### Identification of a crystal with a prescribed band gap among crystals that contain scandium

Which of 10 crystals that contain scandium has a band gap of 1.277 eV, within 0.200 eV, is examined here with HSE06 in the unnamed plane-wave code, the band gap being calculated for one candidate at a time.

The mean nearest-neighbour distance of each candidate, known from earlier calculations, is listed in the following table.

```
candidate,mean nearest-neighbour distance (Å)
ScCuTe2 (I-42d),2.6783
Sc3AgAs2Se2 (P-4m2),2.6126
Y2Sc2InN5 (C2/m),2.2729
Sc3Sb2S (P-3m1),2.7898
ScAlN2 (Cmmm),1.9370
ScGaO3 (R-3c),1.9705
Sc2Ge2O7 (C2/m),1.8027
MgScCu2 (Heusler),2.7772
ScAuO2 (R-3m),2.0582
GdYSc2O6 (Pmn2_1),2.1183
```

Among crystals that contain scandium, a larger mean nearest-neighbour distance has been found in earlier results to go mostly with a smaller band gap, and the selection was guided accordingly.

Calculation of MgScCu2 as the first candidate yields 0.000 eV. To raise the result, a crystal with a smaller mean nearest-neighbour distance is selected: Sc3AgAs2Se2 (2.6126 Å). Its calculation yields 1.942 eV. A linear estimate from the two most recent results suggests a mean nearest-neighbour distance of roughly 2.6690 Å. The closest candidate left is ScCuTe2, at 2.6783 Å, which yields 1.905 eV. After three runs, the search was concluded without a match. A mean nearest-neighbour distance between 2.6783 Å and 2.7772 Å is indicated for the sought crystal by the guiding rule and the data collected, but no untried candidate lies within that range. The nearest result was that of ScCuTe2, 1.905 eV.